Selecting from single layers by effective hole mass

I wanted to find which of 10 single layers has an effective hole mass of 0.399 mₑ, within 0.020 mₑ, calculating the effective hole mass for one candidate at a time with PBEsol in Quantum ESPRESSO 7.5.

The table below gives the minimum direct gap of each candidate, taken from earlier calculations.

| candidate | minimum direct gap (eV) |
|---|---|
| Hf4SeS7 | 1.00 |
| Mo3TeS5 | 1.69 |
| Ge4TeSeS2 | 0.92 |
| GaN | 2.59 |
| W3TeS5 | 1.81 |
| SnSe2 | 1.09 |
| GeSnBi4Te8 | 0.98 |
| WO2 | 1.95 |
| HgPSe2S | 1.44 |
| In2SbI | 1.07 |

To choose among the candidates, I rely on earlier results for single layers, which show that those with a larger minimum direct gap mostly have a larger effective hole mass.

1. Starting candidate: In2SbI, result 0.159 mₑ.
2. Since the value falls short of the target, I took HgPSe2S, whose minimum direct gap is larger at 1.44 eV. The result was 0.410 mₑ.

This crystal is the one I was looking for.